This part of the data set asks at which pressure the band gap of GeBi2Te4 (R-3m) reaches 0.329 eV, within 0.007 eV. The answer comes from calculations with LDA in FLEUR MaX-R8.1. Before these calculations, all structures were relaxed with a different method, rev-vdW-DF2. Within this data set, results can only be looked up at 0, 1.5, 3 and 4.5 GPa.

A first run is made at 0 GPa. It gives 0.463 eV. The first run used a setting at one end of the available range, and its value came out too high. Only settings on one side of it remain, so the next run uses 1.5 GPa. It gives 0.391 eV.

From a straight line through the last two points, the target lies at about 2.8 GPa. The run at 3 GPa, which is closest to that, gives 0.355 eV. Drawing a straight line through the last two results puts the target near 4.1 GPa. The closest setting that can be used is 4.5 GPa, and it gives 0.332 eV. That lies close enough to the target of 0.329 eV, so no further runs are needed.